### Finding the thickness of a film with (11-20) faces that gives Mg4Se3S (P-6m2) a target mean nearest-neighbour distance

Using UPET with PET-OMat-S, we search for the thickness of a film with (11-20) faces at which Mg4Se3S (P-6m2) has a mean nearest-neighbour distance of 2.530 Å, to within 0.001 Å. Runs can be done at 4.5, 6.7, 8.9 and 11.1 Å, but not at any setting in between or beyond.

The first run, at 11.1 Å, gives 2.541 Å. Starting at one end of the range gave a value above what we want. From here the search can only go one way, so we try 8.9 Å. The result is 2.530 Å. That meets the target of 2.530 Å. The search is complete after two runs.